We searched 9 films that contain aluminium for a crystal whose band gap equals 0.61 eV to within 0.06 eV, calculating one candidate at a time with r2SCAN in GPAW.

The mean nearest-neighbour distance of each candidate, known from earlier calculations, is listed below.

| candidate | crystal structure | film | mean nearest-neighbour distance (Å) |
|---|---|---|---|
| NaAlGe(100) | P4/nmm | 8.3 Å | 2.7252 |
| AlGa4As5(100) | Imm2 | 4.0 Å | 2.3931 |
| AlGeP(11-20) | P3m1 | 9.8 Å | 2.3616 |
| TiAl(101) | P4/mmm | 6.9 Å | 2.7660 |
| BaAlSi(11-20) | P-6m2 | 4.3 Å | 2.7457 |
| AlIn(111) | – | 9 Å, In at the surface | 2.8247 |
| AlIn2As2P(010) | Imm2 | 12.5 Å | 2.4918 |
| Al2Au(111) | antifluorite | 10.4 Å | 2.5711 |
| Al7Sb2As5(110) | – | 14 Å, Sb at the surface | 2.4620 |

For films that contain aluminium, previous results indicated that a larger mean nearest-neighbour distance was mostly accompanied by a smaller band gap. This trend was used to choose the next candidate. The initial candidate, TiAl(101), gave a band gap of 0.00 eV. As the last result was too low, the search moved to a smaller mean nearest-neighbour distance and took Al2Au(111) (2.5711 Å), giving 0.00 eV. The value was below the target. A crystal with a smaller mean nearest-neighbour distance, Al7Sb2As5(110) at 2.4620 Å, was calculated next and yielded 0.64 eV. This crystal was therefore the one sought, and the search ended.